For 11 crystals that contain tungsten, the formation energy is not yet known. The crystal that reaches −0.18 eV/atom, within 0.03 eV/atom, is located by calculating the candidates successively with PET-MAD-S 1.6 in UPET. The mean nearest-neighbour distance of each candidate, known from earlier calculations, is listed in the table below.

```
candidate,structure,mean nearest-neighbour distance (Å)
WS3,P6/mmm,2.33
TaW3Si6Ge2,Cm,2.61
Ti3Cu5IrW,Amm2,2.57
Ti2WSi6,C2/m,2.61
Ta3WN2,Imm2,2.14
Ta3VWC5,Imm2,2.17
RhW,P4/mmm,2.74
TaAl2WN4,P3m1,1.92
AlWBi,I4mm,2.77
WMoN2,Cm,2.16
Zr2Ti2NbWN6,P3m1,2.18
```

For crystals that contain tungsten, previous results indicate that the formation energy is mostly higher where the mean nearest-neighbour distance is larger. The choice of the next candidate is based on this trend. For WMoN2, the first candidate, the calculation yields −0.45 eV/atom. Being too low, this result points to a crystal with a larger mean nearest-neighbour distance. The choice falls on WS3 (2.33 Å), which yields −0.16 eV/atom. This crystal therefore meets the requirement, and the search ends.